The aim here is to find the biaxial strain in the (0001) plane at which the density of Cd7SeS6 (R3m) comes to 5.046 g/cm³, within 0.006 g/cm³. Each step is a PET-OMAD-S calculation run in UPET 0.3.1. Calculations are available only at -1.5, -1, -0.5 and 0 %, so the answer has to be one of these settings.

The search opens with a run at -1.5 %, which gives 5.064 g/cm³. Because stretching a crystal usually lowers its density and the current value is too high, the search moves to -0.5 %. The result there is 5.008 g/cm³. A linear estimate based on the last two results gives about -1.18 %. The closest setting available is -1 %, and there the result is 5.036 g/cm³. Here the search finds no suitable setting. 5.046 g/cm³ falls between the results of -1.5 % and -1 %, two neighbouring settings, and both lie outside the tolerance. The closest result is that of -1 %, namely 5.036 g/cm³, and a linear interpolation suggests -1.18 %.